# Locating a required effective electron mass among crystals of space group I-4

Which of these 8 crystals of space group I-4 reaches an effective electron mass of 0.21 mₑ, within 0.03 mₑ? Candidates are calculated singly with PBE in VASP. From earlier calculations, the candidates have the following values of band gap.

```
candidate   band gap (eV)
ZrHfTiGeO8          3.133
CaLa4ZnSe8          1.004
KIn2AgSe4           0.544
AlPO4               5.654
Zn4SiGeO8           2.223
Ba2WTeO8            2.955
GaPSe4              1.480
LiMnAsO4            1.329
```

Earlier results for crystals of space group I-4 show that a larger band gap mostly goes with a larger effective electron mass. This guides the choice.

Calculating GaPSe4 first yields an effective electron mass of 0.80 mₑ.

To bring the value down, we choose a smaller band gap. KIn2AgSe4 has 0.544 eV and gives 0.12 mₑ.

The last two results, on a straight line, meet the target at a band gap of about 0.668 eV. Nearest among those left: CaLa4ZnSe8, 1.004 eV, giving 0.27 mₑ.

After three runs, the search for 0.21 mₑ stops without a match. The results and the search rule require a band gap between 0.544 eV and 1.004 eV, and none of the remaining candidates lies in that interval. The nearest value found was 0.27 mₑ, for CaLa4ZnSe8.